At what biaxial strain in the (001) plane does the density of ScTaPb2O6 (Pmm2) come to 8.88 g/cm³, within 0.02 g/cm³? This is settled by calculations with VASP using PBEsol. Only the settings -2, -1, 0, +1 and +2 % are accessible to the calculations, which restricts the comparison to these points.

The search begins at -1 %, where the result is 9.10 g/cm³. The result so far was too high, and since stretching a crystal usually lowers its density, the next run used +1 %, which gave 8.89 g/cm³. As this result falls within the tolerance around the target of 8.88 g/cm³, the search stopped at this point.